This search concerns Y2Cl3 (C2/m). We want its density to come to 3.37 g/cm³, within 0.01 g/cm³, by choosing the biaxial strain in the (001) plane. Each setting is calculated with PBE in GPAW. The calculations can be done only at 0, +1.2, +2.4 and +3.6 %.

We begin with 0 %. This gives 3.49 g/cm³.

So far the result is too high. Since stretching a crystal usually lowers its density, we move to +1.2 %. The result is 3.42 g/cm³.

The last two runs give a linear estimate of about +2.1 %. The nearest available setting is +2.4 %. There we get 3.36 g/cm³.

The tolerance is met. The search took three runs in total.